Setting pressure to obtain a target volume per atom for ZnNiCu2 (P4/mmm)

The aim was to find the pressure at which the volume per atom of ZnNiCu2 (P4/mmm) reached 11.07 Å³, within 0.02 Å³. Calculations with PBEsol in VASP were used to answer this. Calculations could be carried out only at 0, 1.5, 3, 4.5 and 6 GPa.

The first run, at 0 GPa, gave 11.44 Å³. At this point the result was too high. It is known that pressure lowers the volume per atom. The search therefore moved to 1.5 GPa, which gave 11.34 Å³.

A linear estimate from the last two runs put the target at about 5.6 GPa, so the next run was made at the nearest available setting, 6 GPa. It gave 11.07 Å³. The tolerance was met at this point, and the search ended.

The runs are tabulated below in the order in which they were performed.

\begin{tabular}{lr}
\hline
pressure (GPa) & volume per atom (Å³) \\
\hline
0 & 11.44 \\
1.5 & 11.34 \\
6 & 11.07 \\
\hline
\end{tabular}